Finding the right biaxial strain in the (001) plane for a chosen volume per atom in Ti2AlCu (Pmmm)

At which biaxial strain in the (001) plane does the volume per atom of Ti2AlCu (Pmmm) reach 14.86 Å³, within 0.05 Å³? Calculations with r2SCAN in VASP can answer this. Runs were possible at a fixed set of settings only. These were -1.5, 0, +1.5 and +3 %.

The search begins at 0 %, with a result of 15.01 Å³.
The current value is too high. Here the physics helps, since stretching a crystal usually gives it more volume. The next setting is therefore -1.5 %. It gives 14.76 Å³.
So the search stops here. The results for -1.5 % and 0 %, which are neighbours, enclose 14.86 Å³. Still, neither is within the tolerance. The closer result belongs to -1.5 %: 14.76 Å³. A straight line between the two would meet the target at about -0.9 %.